We calculate the minimum direct gap of BP (zinc blende) with PBEsol in SIESTA at several values of the biaxial strain in the (001) plane, and stop when it reaches 3.30 eV within 0.02 eV. We restrict the search to 0, +0.75, +1.5 and +2.25 %, since the setup allows runs at these settings only.

The first run, at +0.75 %, gives 3.25 eV. This is too low, and one run does not show which way to go, so we make a second run at +1.5 %. It gives 3.12 eV. That step moves away from the target. We therefore try 0 %, on the other side, and get 3.37 eV. The results for the neighbouring settings 0 % and +0.75 % straddle 3.30 eV, and neither is close enough. The search settles on +0.75 %, the closer of the two, with 3.25 eV. A linear fit between them reaches the target at about +0.44 %.